Goal: the biaxial strain in the (0001) plane at which WC (WC type) has a minimum optical phonon frequency of 607.65 cm⁻¹, within 3.00 cm⁻¹. Calculations with PET-OMat-S in UPET. Settings other than -4.5, -3, -1.5 and 0 % cannot be run.

Beginning at 0 %: 565.93 cm⁻¹.

Value too low at the extreme setting of the first run. That leaves settings on one side only. Next: −1.5 %, giving 586.40 cm⁻¹.

A straight line through the last two results points to about −3.1 %. −3 % is the nearest setting and gives 607.36 cm⁻¹.

This lies within tolerance. No further runs are needed.